The question is at which biaxial strain in the (001) plane the mean nearest-neighbour distance of GeSn (zinc blende) reaches 2.620 Å, within 0.002 Å. Calculations with GFN1-xTB in tblite answer it. The permitted settings are -3, -1.5, 0, +1.5 and +3 %. Runs at other settings are not possible.

The search starts at 0 %. The value there is 2.639 Å. The result up to now is too high. The relevant fact is that stretching a crystal usually moves its atoms apart. This points toward -3 %. At -3 % the value is 2.621 Å. This lies within the tolerance, and the search ends.